Matching a target formation energy within a set of crystals of space group Imm2 that contain oxygen

Among 13 crystals of space group Imm2 that contain oxygen, we look for a formation energy of -2.78 eV/atom. A deviation of up to 0.07 eV/atom is accepted. Candidates are calculated one by one with MACE-MPA-0, using MACE.

Here is the volume per atom for each candidate, taken from earlier calculations.

| candidate | volume per atom (Å³) |
|---|---|
| MgZn4O5 | 12.370 |
| MgZn2CdGe2O8 | 11.571 |
| RbDyPdO3 | 15.295 |
| TiGe3O8 | 11.403 |
| Mg2Cd3O5 | 14.924 |
| SrCuPbO3 | 15.256 |
| La2Tl2Sb2O | 29.002 |
| Sr2OsS2O2 | 19.055 |
| Ti3GeO8 | 11.975 |
| SrTiAl2O6 | 10.416 |
| ZnCd3O4 | 14.991 |
| SrHfAl2O6 | 10.607 |
| SrRu2PbO6 | 12.710 |

Earlier results for crystals of space group Imm2 that contain oxygen give a useful rule. A larger volume per atom mostly comes with a higher formation energy. So the volume per atom guides the choice. We start with Mg2Cd3O5. The result is -1.77 eV/atom. The result is above the target. Next: a crystal with a smaller volume per atom, namely SrHfAl2O6 (10.607 Å³). Result: -3.20 eV/atom. From a straight line through the two most recent points, a volume per atom of about 11.875 Å³ is expected to meet the target. Among those left, Ti3GeO8 (11.975 Å³) is nearest, and its result is -2.79 eV/atom. That matches the target. The search stops here.